Among 12 films with (100) faces, we want one whose electron affinity comes to 3.950 eV, within 0.100 eV. The calculations use HSE06@PBE in GPAW, one candidate at a time. The crystal structures themselves come from an earlier relaxation with PBEsol, a separate method.

Here is the band gap for each candidate, as found in earlier calculations:

| candidate | crystal structure | film | band gap (eV) |
|---|---|---|---|
| Ga2InN3(100) | Cmc2_1 | 14.9 Å | 2.3 |
| AlGaS3(100) | C2/m | 7.6 Å | 1.8 |
| CaLi2GeO4(100) | I-42m | 5.1 Å | 5.2 |
| MgZnO2(100) | Pmn2_1 | 8.2 Å | 3.9 |
| ZnCl2(100) | Pna2_1 | 12.8 Å | 4.7 |
| RbLiS(100) | P4/nmm | 10.9 Å | 3.2 |
| Al2InP3(100) | I-4m2 | 4.0 Å | 2.6 |
| Al3SbAs2(100) | Imm2 | 8.3 Å | 1.7 |
| Al5As4P(100) | I-4 | 13.4 Å | 0.7 |
| Al2B3N5(100) | C2 | 12.5 Å | 5.0 |
| GeO2(100) | Pbcn | 8.7 Å | 3.4 |
| CdSO4(100) | Pmn2_1 | 9.8 Å | 4.9 |

For films with (100) faces, a larger band gap mostly goes with a smaller electron affinity, as earlier results show. That helps us decide which candidate to try.

We start with Al5As4P(100). Its electron affinity comes out as 4.222 eV. The value is above the target. We move to a larger band gap and pick Al3SbAs2(100), with 1.7 eV, which gives 3.890 eV. This is the one we were after, with the target of 3.950 eV met, and the search ends after two runs.